**Adjusting the pressure to set the density of WMoSeS3 (P3m1)**

This section describes a search: at which pressure does the density of WMoSeS3 (P3m1) come to 7.094 g/cm³, within 0.020 g/cm³? The calculations were done with MACE-MPA-0+D3(BJ), using MACE. For this question the available settings are 0, 1, 2 and 3 GPa. Intermediate values cannot be run.

The first run, at 0 GPa, gives 6.842 g/cm³. The result so far is too low, and pressure raises the density. On that basis the search continues with 2 GPa, which returns 7.056 g/cm³. We moved in the right direction, but not far enough. The next run is at 3 GPa, further on, and gives 7.140 g/cm³. The search ends without a match. The target of 7.094 g/cm³ falls between the results for 2 GPa and 3 GPa, which are neighbours among the available settings, yet both miss it by more than the tolerance. Of the two, 2 GPa comes closest at 7.056 g/cm³. Interpolating linearly, the target would be reached at about 2.5 GPa.

The table below lists all of the runs described above, in the order in which they were made.

<table>
<tr><th>pressure (GPa)</th><th>density (g/cm³)</th></tr>
<tr><td>0</td><td>6.842</td></tr>
<tr><td>2</td><td>7.056</td></tr>
<tr><td>3</td><td>7.140</td></tr>
</table>